Finding the biaxial strain in the (0001) plane at which SiGe (R-3m) attains a chosen density

The aim here is to find at which biaxial strain in the (0001) plane the density of SiGe (R-3m) comes to 3.99 g/cm³, within 0.01 g/cm³. I answer this with Tersoff calculations in LAMMPS. Calculations can be carried out only at the following settings: -2, -1, 0, +1 and +2 %.

The first run, at 0 %, gave 3.93 g/cm³.
It is known that stretching a crystal usually lowers its density. As my value so far was too low, I moved to -2 %, where the calculation gave 4.05 g/cm³.
A straight line through the last two runs reaches the target at about -1.0 %. The nearest available setting is -1 %, which gave 3.99 g/cm³.
This lies within the tolerance around the target of 3.99 g/cm³, so I ended the search after three runs.